Finding the share of Mg replaced by Li that gives MgAg (CsCl type) the lattice parameter a we want

Which share of Mg replaced by Li gives MgAg (CsCl type) a lattice parameter a of 3.2997 Å, to within 0.0080 Å? We find out by calculating with PBE in VASP. The settings we can actually compute are 0, 25, 75 and 100 %, and that is the full list.

We begin with 100 %, which gives 3.1750 Å. Starting at an end of the range, we get a value that is too low. That leaves one direction to search in. 25 % comes next and gives 3.3031 Å. We now hit 3.2997 Å within the tolerance, which finishes the search after two runs.